**How to screen crystals of space group Cm for a target band gap**

This search goes through 14 crystals of space group Cm to find one with a band gap of 3.570 eV, within 0.200 eV. The band gap is calculated with r2SCAN in VASP 6.6.1, one candidate at a time. As a preparation step, all crystal structures were relaxed with PBE.

The following table shows the mean atomic mass of each candidate, known in advance.

| candidate | mean atomic mass (u) |
|---|---|
| GaInSb2 | 107.02 |
| Al6SbAs3P2 | 47.53 |
| ZrSiSn2O8 | 40.39 |
| Ta2O5 | 63.13 |
| La4S5O | 73.19 |
| Al4GaBN6 | 22.71 |
| Si3Ge8Sn2Pb | 79.28 |
| Pd6Bi3SbSe4 | 121.65 |
| AlGa3Bi2As2 | 100.49 |
| SiGe2C2 | 39.47 |
| Al2CuAg | 56.34 |
| Sc2SiGeO7 | 27.51 |
| MgZnCd4O6 | 52.94 |
| Sc2InBN4 | 33.95 |

For crystals of space group Cm, earlier results show a common pattern: when the mean atomic mass is higher, the band gap is mostly smaller. Let's use that to pick candidates.

To start, we calculate Pd6Bi3SbSe4 and obtain 0.000 eV. Because the result is too low, we choose Ta2O5, whose mean atomic mass of 63.13 u is lower. Its result is 3.453 eV. This is the crystal we were looking for, so the search is finished.